Memo: which of the crystals that contain iron meets the wanted maximum atomic spin moment

This memo covers a search through 15 crystals that contain iron for a maximum atomic spin moment of 3.808 μB, with a tolerance of 0.050 μB. I run PW91 calculations in SIESTA on one candidate at a time.

The table below lists the mean nearest-neighbour distance of each candidate from earlier calculations.

```
candidate     structure  mean nearest-neighbour distance (Å)
MnFePt2            Pmmm                                2.694
FeCoNiPt           Pmmm                                2.587
FeCo               C2/m                                2.447
Fe2Ni            I4/mmm                                2.510
MnFeRh2          P4/mmm                                2.606
FeNi               R-3m                                2.519
FeNi          CsCl type                                2.476
FePd3        Cu3Au type                                2.752
FeCo          CsCl type                                2.470
Sr3CdFe2O6         C2/m                                2.136
ZnCrFeNi           P4mm                                2.519
Fe2Co2NiPd3        P2/m                                2.580
CrFeNiCu           P4mm                                2.472
MnFeNi2            Pmmm                                2.511
FePt          CsCl type                                2.659
```

I picked the candidate using earlier results for crystals that contain iron, where the maximum atomic spin moment is mostly larger when the mean nearest-neighbour distance is larger.

The first calculation, for Sr3CdFe2O6, gives a maximum atomic spin moment of 3.096 μB. Below the target, so next comes FeCo (C2/m), whose mean nearest-neighbour distance is larger at 2.447 Å. It gives 2.722 μB. The result for FeCo (C2/m) moved away from the target, against the rule of thumb, so mean nearest-neighbour distance is not the only factor. I continue the search. Since the result is below the target, I picked a crystal with a larger mean nearest-neighbour distance: MnFePt2, at 2.694 Å. It gives 3.831 μB. This crystal meets the criterion, so I stopped after three runs.